## Band gap of BaO (NiAs type) against pressure, aiming for a target value

Aim: find the pressure at which BaO (NiAs type) has a band gap of 2.26 eV, within 0.01 eV. The runs use PBEsol in GPAW. For reference, the available settings are 0, 4, 8, 12 and 16 GPa, and no others.

First run at 0 GPa: 2.34 eV.

As the opening run used the end-most setting and the result was too high, the search can only go one way from here. 8 GPa gave 2.26 eV. Inside the tolerance, so no further runs are needed. Two runs in all.